**The density of crystals of two elements and the choice of a crystal**

A density of 4.133 g/cm³, within 0.300 g/cm³, is sought among 12 crystals of two elements, calculating the candidates one by one with PBE in the unnamed plane-wave code. For all candidates, the mean atomic mass is known in advance:

```
candidate    structure  mean atomic mass (u)
Be2S3            P-4m2                  22.8
BiAs       zinc blende                 142.0
KTi             P4/nmm                  43.5
Si3Br            Fm-3m                  41.0
Y2P           I4_1/amd                  69.6
HfC4              Pmmm                  45.3
Be5Te2            R-3m                  42.9
As2I3            P-3m1                 106.1
AlAu3            Im-3m                 154.5
VSb        zinc blende                  86.4
NaS3        Cu3Au type                  29.8
ReP2            P6/mmm                  82.7
```

For crystals of two elements, earlier results show that a higher mean atomic mass mostly goes with a higher density, and this guides the choice. The search starts with KTi, which gives 1.951 g/cm³. Since the result is too low, Y2P is taken next, with its higher mean atomic mass of 69.6 u. It gives 4.138 g/cm³. This crystal is therefore the one sought, found after two runs.